# Picking a crystal by maximum zone-centre phonon frequency without LO shift from among crystals that contain gold

Our goal is to find, among 11 crystals that contain gold, a crystal with a maximum zone-centre phonon frequency without LO shift of 61 cm⁻¹, to within 7 cm⁻¹. The maximum zone-centre phonon frequency without LO shift is calculated with PBE+D3(BJ) in VASP, one candidate at a time. Here is the volume per atom for each candidate, known from earlier calculations:

```json
[
  {"candidate": "AlAuBr4", "structure": "Cmmm", "volume per atom (Å³)": 27.44},
  {"candidate": "CuAuO4F2", "structure": "C2", "volume per atom (Å³)": 13.31},
  {"candidate": "CsAu", "structure": "CsCl type", "volume per atom (Å³)": 38.30},
  {"candidate": "Cu3Au", "structure": "Cu3Au type", "volume per atom (Å³)": 12.87},
  {"candidate": "AuBr", "structure": "I4_1/amd", "volume per atom (Å³)": 27.99},
  {"candidate": "AuBiAsI", "structure": "R3m", "volume per atom (Å³)": 33.51},
  {"candidate": "GaAuBr4", "structure": "C2/m", "volume per atom (Å³)": 28.69},
  {"candidate": "InAuBr4", "structure": "C2/m", "volume per atom (Å³)": 29.41},
  {"candidate": "AuSbS2", "structure": "P4mm", "volume per atom (Å³)": 21.53},
  {"candidate": "Li2AuSb", "structure": "F-43m", "volume per atom (Å³)": 16.92},
  {"candidate": "Li2AuSn", "structure": "F-43m", "volume per atom (Å³)": 16.47}
]
```

To choose the next candidate, we lean on earlier results for crystals that contain gold, which show that those with a larger volume per atom mostly have a lower maximum zone-centre phonon frequency without LO shift.

Starting with InAuBr4, the maximum zone-centre phonon frequency without LO shift is 181 cm⁻¹.

The result exceeds the target. The next choice, AuBiAsI, has a larger volume per atom of 33.51 Å³ and gives 257 cm⁻¹.

With AuBiAsI we actually got further from the target, which the rule of thumb didn't predict. Clearly the volume per atom doesn't decide everything. With the last result too high, CsAu follows (volume per atom 38.30 Å³, which is larger), and it gives 59 cm⁻¹.

So this crystal is the one we wanted, and we are done.